# Search over biaxial strain in the (001) plane for a chosen in-plane stress of YSc2InN4 (Pmm2)

Using PET-OMAD-S in UPET, I searched for the biaxial strain in the (001) plane at which YSc2InN4 (Pmm2) has an in-plane stress of 3.209 GPa, to within 0.800 GPa. The available runs cover -2, -1, +1 and +2 % and nothing in between.

The first run, at -1 %, gives -3.967 GPa. At this point the value was too low, and it is known that more stretching needs more tensile stress. Following that, I tried +2 %, which gave 7.257 GPa. Drawing a straight line through the last two results puts the target at about +0.9 %. At +1 %, the nearest setting I can use, the result is 3.731 GPa. That is close enough, so no further runs were needed.